The aim is to find, among 14 crystals of three elements, a crystal with a density of 6.4 g/cm³ within 0.2 g/cm³. Candidates are calculated one after another with SevenNet-0 in SevenNet.

Already available for all candidates is the mean atomic mass, shown in the table.

```json
[
  {"candidate": "FePI (Pmn2_1)", "mean atomic mass (u)": 71.24},
  {"candidate": "Zn2Ga2O5 (P6_3/mmc)", "mean atomic mass (u)": 38.91},
  {"candidate": "BiAsSe (Pnma)", "mean atomic mass (u)": 120.96},
  {"candidate": "MgZn3O4 (Amm2)", "mean atomic mass (u)": 35.56},
  {"candidate": "PbZrO3 (cubic perovskite)", "mean atomic mass (u)": 69.28},
  {"candidate": "CeNi2Si2 (I4/mmm)", "mean atomic mass (u)": 62.74},
  {"candidate": "HfMnCo (Imma)", "mean atomic mass (u)": 97.45},
  {"candidate": "Na5CuSb2 (R-3m)", "mean atomic mass (u)": 52.75},
  {"candidate": "LiAuO2 (C2/c)", "mean atomic mass (u)": 58.98},
  {"candidate": "GaInN2 (Pm)", "mean atomic mass (u)": 53.14},
  {"candidate": "YTiO3 (Pnma)", "mean atomic mass (u)": 36.95},
  {"candidate": "Hf3NbO8 (P-4m2)", "mean atomic mass (u)": 63.03},
  {"candidate": "RbNa3F4 (Cmmm)", "mean atomic mass (u)": 28.80},
  {"candidate": "ScAlO3 (Imma)", "mean atomic mass (u)": 23.99}
]
```

Among crystals of three elements, a higher mean atomic mass mostly goes with a higher density, according to earlier results. The search uses this to choose the next candidate.

The search begins with BiAsSe. Its density is 7.5 g/cm³.

Too high. A lower mean atomic mass should help, so HfMnCo (97.45 u) comes next and yields 11.6 g/cm³.

For HfMnCo, the result moved away from the target. This shows that the mean atomic mass is not the whole story. The search goes on from here. To bring the value down, the search moves to a lower mean atomic mass. With 36.95 u, YTiO3 is chosen, and it gives 5.2 g/cm³.

Next comes Na5CuSb2, whose mean atomic mass of 52.75 u is closest to the linear estimate of 48.29 u. Its result is 3.3 g/cm³.

The rule of thumb did not hold for Na5CuSb2, whose result lies further from the target. The mean atomic mass alone does not decide the outcome, and the search continues. Since the value is too low, we turn to FePI, with a higher mean atomic mass of 71.24 u. The result is 6.5 g/cm³.

This crystal is the one that was looked for, and the search ends here.